At which biaxial strain in the (010) plane does the density of MgWO4 (P2/c) come to 7.024 g/cm³, within 0.010 g/cm³? The question was answered with PBEsol calculations carried out in VASP. Runs are available at -3, -2, -1 and 0 % and at no other settings, which means the setting in question can only be one of these.

A first calculation at 0 % yields 6.877 g/cm³.

It is known that stretching a crystal usually lowers its density. With the current value too low, this pointed the search toward -1 %, and the run there gave 6.954 g/cm³.

A straight line through the last two runs reaches the target at about -1.9 %, so the nearest available setting, -2 %, is taken next and gives 7.031 g/cm³.

The target of 7.024 g/cm³ is reached at -2 %, which gives 7.031 g/cm³, after three runs.